Target: uniaxial stress of Mn3Ge (Cu3Au type) equal to -0.782 GPa (tolerance 0.200 GPa). Varied: strain along [001] under uniaxial stress. Method: PBEsol, VASP 6.6.1. The permitted settings are -3, -1.5, +1.5 and +3 %. No other values can be requested.

Starting value: 2.824 GPa at +3 %. The current value is too high. Since more stretching needs more tensile stress, the next setting is +1.5 %, which gives 1.194 GPa. Fitting a straight line to the last two results puts the target near -0.3 %. The run at -1.5 %, the closest available setting, gives -0.825 GPa. The result matches -0.782 GPa within the tolerance. The search ends after three runs.